## Si11C (Pm): adjusting biaxial strain in the (001) plane to reach a set volume per atom

The volume per atom of Si11C (Pm) should come to 18.650 Å³, within 0.030 Å³. The biaxial strain in the (001) plane that achieves this is sought with r2SCAN in GPAW. At -1, -0.5, 0, +0.5 and +1 % a run is possible, and at no other setting.

A first calculation at 0 % returns 18.367 Å³. Because stretching a crystal usually gives it more volume, a value that is too low calls for a move toward +1 %. There the result is 18.664 Å³. This lies within the tolerance. Done in two runs.